## Adjusting biaxial strain in the (0001) plane to reach a target density for Hf4WC5 (R-3m)

This section describes a search for the biaxial strain in the (0001) plane at which the calculated density of Hf4WC5 (R-3m) equals 13.362 g/cm³ within 0.020 g/cm³. All runs used PBEsol as implemented in the unnamed code. Runs are available at -1, -0.5, 0, +0.5 and +1 % and at no other settings.

A calculation at -1 % gives a value of 13.727 g/cm³.

Because stretching a crystal usually lowers its density, a result that is too high points towards 0 %. The calculation at that setting gives 13.537 g/cm³.

The last two values, joined by a straight line, point to about +0.92 %. Since +1 % is the closest available setting, it was used next and gives 13.353 g/cm³.

This meets the target within the tolerance, and the search is therefore complete.